The elastic constant C12 is calculated with optB88-vdW in VASP for one candidate at a time, until one of 11 elemental crystals gives 161.2 GPa within 7.0 GPa. The volume per atom of each candidate is known from earlier calculations and is listed below.

| candidate | volume per atom (Å³) |
|---|---|
| Hf (fcc) | 22.1 |
| Ta (bcc) | 18.2 |
| Si (diamond) | 20.4 |
| Te (P3_121) | 34.7 |
| Ag (fcc) | 17.6 |
| Pt (fcc) | 15.8 |
| Mn (bcc) | 10.8 |
| Au (bcc) | 18.1 |
| Rh (fcc) | 14.0 |
| Mo (bcc) | 15.8 |
| Cu (fcc) | 11.9 |

The choice is guided by a trend seen in earlier results for elemental crystals: as the volume per atom rises, the elastic constant C12 mostly falls. For Rh, the first candidate, the elastic constant C12 comes out as 183.4 GPa. Too high. A larger volume per atom is chosen next, that of Mo (15.8 Å³), which yields 162.6 GPa. This crystal is therefore the one that was sought, and the search ends.